This section seeks the biaxial strain in the (0001) plane for which GaAlN2 (P3m1) attains a minimum direct gap of 3.469 eV, allowing a deviation of 0.008 eV. The minimum direct gap is calculated with r2SCAN+D4 using VASP. The crystal structures used in these calculations had previously been relaxed with PBEsol. Runs were possible at -3, -1.5, 0, +1.5 and +3 % only, and the discussion below is confined to these settings.

A first run is made at 0 %, yielding 3.383 eV.

This value is below the target, and a single run does not reveal in which direction the setting should change. A second calculation is therefore made at −3 %, giving 3.467 eV.

With this result, the target of 3.469 eV is met within the tolerance, and the search concludes after two runs.